Screening of crystals that contain scandium for a target formation energy

To identify a crystal with a formation energy of -1.849 eV/atom (tolerance 0.100 eV/atom) among 12 crystals that contain scandium, PBE calculations were run in GPAW for one candidate at a time.

The following table gives the mean atomic mass of each candidate, which was available beforehand.

<table>
<tr><th>candidate</th><th>structure</th><th>mean atomic mass (u)</th></tr>
<tr><td>ScIn3O6</td><td>R-3</td><td>49</td></tr>
<tr><td>Sc2Sn2Se5</td><td>Cm</td><td>80</td></tr>
<tr><td>Sc2AlGaO6</td><td>R3</td><td>28</td></tr>
<tr><td>ScVGe2</td><td>Pmn2_1</td><td>60</td></tr>
<tr><td>La2LuScO6</td><td>P3m1</td><td>59</td></tr>
<tr><td>LuSc2N3</td><td>Immm</td><td>51</td></tr>
<tr><td>Ba2ScTaS6</td><td>R-3</td><td>69</td></tr>
<tr><td>YScO3</td><td>R-3c</td><td>36</td></tr>
<tr><td>ScCu3</td><td>I4/mmm</td><td>59</td></tr>
<tr><td>Sc3AlIn2N6</td><td>C2/m</td><td>40</td></tr>
<tr><td>ScRe6Sn6</td><td>P6/mmm</td><td>144</td></tr>
<tr><td>La2YScO6</td><td>P3m1</td><td>51</td></tr>
</table>

The choice was guided by earlier results for crystals that contain scandium, in which a higher mean atomic mass mostly went with a higher formation energy.

For Sc2AlGaO6, the first crystal calculated, the result was -2.913 eV/atom. As the last result was too low, the search moved to a higher mean atomic mass and took LuSc2N3 (51 u), giving -1.836 eV/atom. With this result, the crystal that was looked for had been found.